Which biaxial strain in the (0001) plane gives NbSe2 (P6_3/mmc) a density of 6.472 g/cm³, within 0.009 g/cm³? We answer this with r2SCAN+D3(BJ) calculations in VASP. The answer has to come from a fixed set of settings, because runs are possible only at -1, -0.5, 0, +0.5 and +1 %.

At +1 %, our first run yields 6.310 g/cm³.

The last value is too low, and stretching a crystal usually lowers its density. So we step to +0.5 %, where the calculation returns 6.356 g/cm³.

The value approaches the target but does not reach it. At 0 %, further along, we get 6.401 g/cm³.

The last two runs, joined by a straight line, put the target at about -0.79 %. We take -1 % as the nearest setting and find 6.490 g/cm³.

The target lies between the results at -1 % and 0 %, so we run next at -0.5 %, between the two. It gives 6.446 g/cm³.

The search ends without a match. Between the neighbouring settings -1 % and -0.5 % the result crosses 6.472 g/cm³, yet both miss the tolerance. -1 % gives the nearest value, 6.490 g/cm³, and the crossing lies at about -0.80 % by linear interpolation.